# Strain along [11-20] under uniaxial stress as a control on the minimum direct gap of AlGa6P7 (R3m)

For AlGa6P7 (R3m), we search for the strain along [11-20] under uniaxial stress that yields a minimum direct gap of 1.620 eV within 0.010 eV, running PBE calculations in VASP 6.6.1. We restrict the runs to 0, +1, +2 and +3 %, and no intermediate settings are computed.

We begin at +3 % and obtain 1.347 eV.

With the first run at the edge of the range and its value too low, every remaining candidate lies on one side. The search turns to +2 % and obtains 1.440 eV.

The linear estimate from the last two runs points to about +0.1 %. We run the nearest available setting, 0 %, and obtain 1.616 eV.

This meets the target of 1.620 eV within the tolerance, so no further runs are needed.